I wanted to find the pressure at which MgHgS2 (P-4m2) has a band gap of 1.671 eV (tolerance 0.008 eV), so I ran VASP 6.6.1 with r2SCAN at several settings. Runs are possible only at 0, 1, 2 and 4 GPa.

At 0 GPa, the first result was 1.514 eV. The value from my first run was too low, and that run had used the last setting available in that direction. That left one side only, so I tried 2 GPa and got 1.599 eV.

A linear estimate from the two latest runs gives about 3.7 GPa. The nearest available setting is 4 GPa, and there the result was 1.675 eV. This meets the target of 1.671 eV within the tolerance, and I ended the search after three runs.